Calculations with VASP, using PBE, are performed candidate by candidate in order to find which of 9 crystals that contain cobalt has a volume per atom of 22.87 Å³, within 0.50 Å³.

For each candidate, the mean atomic mass is available beforehand, as shown below.

```
candidate   structure  mean atomic mass (u)
CoOsSi4          Cmce                 60.25
HfNbCo4Si4       Cmmm                 61.95
Tm2Co6Ge3       P-62m                 82.67
InFeCo2       Heusler                 72.13
Pr5Co2Sb       I4/mcm                118.02
Co2MoB4          Immm                 36.72
Tm3Co3Bi4       I-43d                151.95
BeCo2O3          Imm2                 29.15
TaCoB            Pmmn                 83.56
```

Among crystals that contain cobalt, a higher mean atomic mass has generally gone together with a larger volume per atom in earlier results. The search makes use of this. Starting with Tm2Co6Ge3, one obtains a volume per atom of 14.86 Å³. Being too low, the result points towards a higher mean atomic mass. The choice falls on Tm3Co3Bi4 (151.95 u), which gives 22.53 Å³. This crystal therefore meets the requirement, and the search is complete.